We search 9 crystals of three elements for a minimum direct gap of 0.690 eV, allowing a tolerance of 0.100 eV. Each candidate is treated individually with VASP at the MGGAC level. The crystal structures were relaxed beforehand with PBEsol.

Known values of mean atomic mass for the candidates are given below.

```
candidate       mean atomic mass (u)
AlInSe2 (C2/c)                 74.94
CuInS2 (I-42d)                 60.62
GaBN2 (P3m1)                   27.14
PbTiO3 (Amm2)                  60.61
BaTiO3 (Amm2)                  46.64
AlBN2 (P3m1)                   16.45
CaTiO3 (Amm2)                  27.19
BaTiS4 (C2/c)                  52.24
AlInS2 (C2/c)                  51.48
```

Among crystals of three elements, previous calculations indicate that a higher mean atomic mass generally accompanies a smaller minimum direct gap, and the selection is made accordingly.

1. For the first candidate, AlBN2, the calculation yields 6.170 eV.
2. With the result too high, AlInSe2 is selected for its higher mean atomic mass (74.94 u). Its calculated value is 0.450 eV.
3. The value lies below the target. The next candidate, CuInS2, has a lower mean atomic mass of 60.62 u and gives 0.669 eV.

Accordingly, this is the crystal in question, and the search ends here.